Calculations with WC in GPAW 26.7.0 tell us at which share of Cl replaced by Br the band gap of MnCdCl4 (single layer) equals 2.077 eV within 0.010 eV. PBEsol provides the relaxed crystal structures that these calculations start from. Only the settings 0, 25, 50, 75 and 100 % are available for a run, and the search stays within them.

We start at 100 % and obtain 1.800 eV.
The search starts at the end of the available range, but the value there is too low. As a result, every remaining candidate lies on one side, and 75 % comes next. It yields 1.868 eV.
Still not far enough, so the search moves further to 50 %, which gives 1.982 eV.
A straight line through the last two runs reaches the target at about 29 %. The nearest available setting is 25 %, and it gives 2.033 eV.
The last two runs, joined by a straight line, point to about 3 %. At 0 %, the nearest available setting, we find 2.074 eV.
This lies within the tolerance, so the search stops after five runs.